Tuning the density of InSb (I-4m2) by share of Sb replaced by P

At which share of Sb replaced by P does the density of InSb (I-4m2) come to 5.1 g/cm³? The answer is found by calculations with r2SCAN in the unnamed plane-wave code. A deviation of up to 0.1 g/cm³ is accepted. Runs are possible only at the following settings: 0, 33.3, 66.7 and 100 %.

A first calculation is made at 0 %. It returns 5.6 g/cm³. With 33.3 %, the second run gives 5.4 g/cm³. It is chosen because the first run, made at the end of the range, gave a value that is too high. Only one side of the range was left to search. The value approached the target but did not reach it. The setting is moved further, to 100 %. There the value is 4.7 g/cm³. A linear estimate from the last two runs puts the target near 62 %. The closest setting that can be used is 66.7 %. It gives 5.1 g/cm³. This value lies within the tolerance. The search is complete after four runs.

Each run of the workflow has one row in the table below. The rows keep the order of the runs.

```
share replaced (%)  density (g/cm³)
0                               5.6
33.3                            5.4
100                             4.7
66.7                            5.1
```